The search concerns AlRu (CsCl type) and asks which biaxial strain in the (001) plane brings its strain normal to the plane to 3.10 %, within 0.30 %. The answer is obtained from r2SCAN calculations in VASP. Calculations are available only at -3, -1.5, +1.5 and +3 %.

A first calculation at -1.5 % yields 1.40 %.

A crystal that is stretched in a plane usually gets thinner across it, as is known. As the value so far is too low, the search continues with -3 %, which produces 2.94 %. This is within the tolerance of the target, and the search ends here.